This search looks for the biaxial strain in the (100) plane that gives ZrTiCu2 (Amm2) a strain normal to the plane of 1.864 %, within 0.200 %. Each run is a calculation with PET-OMAD-S in UPET. Runs were possible at a fixed set of values, namely -1.6, -0.8, +0.8 and +1.6 %.

The search begins at +0.8 %, which gives −0.938 %. The value stands too low at this point. Because a crystal that is stretched in a plane usually gets thinner across it, the right move is clear. The search goes to −0.8 %. There it finds 0.792 %.

The last two runs define a straight line. It hits the target at roughly −1.79 %. At −1.6 %, the nearest setting, the value is 1.726 %. It lies within the tolerance of the target. No further run is needed.